**The formation energy of Ga2In2As3P (C2) as a function of share of As replaced by Sb: locating a target value**

The aim here is to find the share of As replaced by Sb at which the formation energy of Ga2In2As3P (C2) comes to -0.296 eV/atom, within 0.007 eV/atom. Each step is a PBE calculation run in Quantum ESPRESSO. Calculations are available only at 0, 33.3, 66.7 and 100 %, so the answer has to be one of these settings.

Starting at 66.7 %, we find -0.202 eV/atom. The result lies above the target, and the direction is not yet known, so we add a run at 100 %. It gives -0.161 eV/atom. We moved away from the target, so we reverse and run at 33.3 %. The result is -0.243 eV/atom. Moving in the same direction again, to 0 %, gives -0.294 eV/atom. Since this is within the tolerance of the target value, the search is complete after four runs.